## Search among crystals that contain silicon for a given effective hole mass

The search covers 12 crystals that contain silicon and looks for an effective hole mass of 2.405 mₑ within 0.080 mₑ. Each candidate is calculated in turn with PBE in VASP. Each candidate's minimum direct gap, as obtained in earlier calculations, is given here.

```
candidate            minimum direct gap (eV)
Si2SnC3 (Cm)                           1.332
ZrSiO4 (Cmmm)                          1.401
SiPbO4 (I4_1md)                        0.396
Si9C (I-4)                             1.129
ZnSiN2 (R3m)                           0.583
HfSi2GeO8 (R3m)                        3.826
ZrTiSi2O8 (I-4m2)                      2.566
Li2Al2SiGe3O12 (P1)                    3.731
TiSiC2 (Pm)                            1.286
MgSiO3 (P2_1/c)                        4.644
Si14GeSn (P-42m)                       0.331
Si3N4 (P6_3/m)                         4.446
```

In earlier results on crystals that contain silicon, minimum direct gaps and effective hole masses mostly rise together, a larger minimum direct gap going with a larger effective hole mass. The search relies on this.

ZrSiO4 comes first and gives 1.749 mₑ. Since the value is too low, the next candidate is ZrTiSi2O8, whose minimum direct gap is larger (2.566 eV). Result: 2.266 mₑ. To raise the result, Li2Al2SiGe3O12 is tried, with a larger minimum direct gap of 3.731 eV. It gives 2.401 mₑ. With this crystal the target 2.405 mₑ is met, and the search ends after three runs.